Out of 13 crystals of space group R3m, one is sought whose minimum direct gap equals 0.269 eV within 0.060 eV. The minimum direct gap is computed candidate by candidate with LDA in CP2K 2026.2. For each candidate, earlier calculations provide the volume per atom. They are summarised below.

```
candidate    volume per atom (Å³)
AlBPN                       11.18
SnPb4Te4Se                  30.70
ZrTiPb2O6                   12.96
Sc3InSe3S3                  21.79
Zn2SeS                      20.23
SnPbTeS                     27.31
MgAlGa3CdS8                 19.14
Y3AlInN5                    12.46
Cd4Te3Se                    32.00
Mg2Zn5O7                    11.58
InS                         24.97
GaBP2                       15.36
ScAsTe2Se                   25.24
```

For crystals of space group R3m, the minimum direct gap has mostly decreased as the volume per atom increased in earlier results. The choice of the next candidate follows this pattern. First, MgAlGa3CdS8 is examined. Its minimum direct gap is 1.474 eV. This result is too high. A crystal with a larger volume per atom is taken next. This is Cd4Te3Se, with a volume per atom of 32.00 Å³, and it gives 0.249 eV. This is the crystal that was looked for. No further candidate needs to be examined.